The question is which strain along [010] under uniaxial stress gives BaTiO3 (Amm2) an electronic permittivity of 5.38, allowing 0.01. It is settled by PBE calculations in VASP 6.6.1. Runs exist for 0, +1, +2 and +3 % only.

The first run, at 0 %, gives 5.56. Too high a value at the very first setting, which lies at one end of the range, leaves settings on one side only. Of these, +2 % is tried next and gives 5.38. That result meets the target of 5.38 within the tolerance, so no further runs are needed.